This search looks for the biaxial strain in the (0001) plane at which the mean nearest-neighbour distance of WMo3Te7Se (P3m1) equals 2.681 Å, with a tolerance of 0.001 Å. The calculations are done with r2SCAN+rVV10 in the unnamed code. Only the settings -1.5, -0.75, 0, +0.75 and +1.5 % can be computed.

The search begins at +0.75 %, which gives 2.696 Å. It is established that stretching a crystal usually moves its atoms apart. With the value so far too high, the search continues at 0 %. The result is 2.691 Å. A straight line through the last two runs reaches the target at about -1.50 %. The nearest available setting is -1.5 %, which gives 2.681 Å. This is within the tolerance, and the search ends.